## A crystal with a target lattice parameter a among crystals of space group P6_3mc

Among 8 crystals of space group P6_3mc, the aim is one with a lattice parameter a of 3.81 Å, within 0.02 Å. Candidates are calculated one after another with PBE+D3 in GPAW 26.7.0. For every candidate, the mean atomic mass is known in advance:

```
candidate  mean atomic mass (u)
In2SeS                       85
GaSe                         74
GaTe                         99
SiC                          20
GaS                          51
MgZnSe2                      62
ZnS                          49
SnS2                         61
```

In earlier results for crystals of space group P6_3mc, the lattice parameter a was mostly larger where the mean atomic mass was higher. I took this as the guide for the search.

The first candidate is SiC, with a lattice parameter a of 3.09 Å. The result is below the target, so I took GaSe, with a higher mean atomic mass of 74 u. It gives 3.81 Å. This is the crystal I was looking for, so the search ends here.